Our task concerns Al2BP3 (I-4m2). We look for the strain along [100] under uniaxial stress at which its isotopically pure lattice thermal conductivity at 300 K is 46.55 W/(m K), within 0.04 W/(m K). The calculations use PET-OMat-S and run in UPET. Keep in mind that only a few settings are available. They are -1, -0.5, 0, +0.5 and +1 %.

At 0 %, the first calculation yields 45.89 W/(m K).

The result is below the target. We do not yet know the direction to move. We try +0.5 % and get 44.83 W/(m K).

Let us use a straight line through the last two results. It suggests about -0.31 %. The closest setting we can run is -0.5 %. The result there is 46.57 W/(m K).

This is within the tolerance. So the search stops here.

Let us gather all the runs in one place. The table below shows them in the order they were made.

```
strain (%)  lattice thermal conductivity at 300 K, single isotopes (W/(m K))
0                                                                      45.89
0.5                                                                    44.83
-0.5                                                                   46.57
```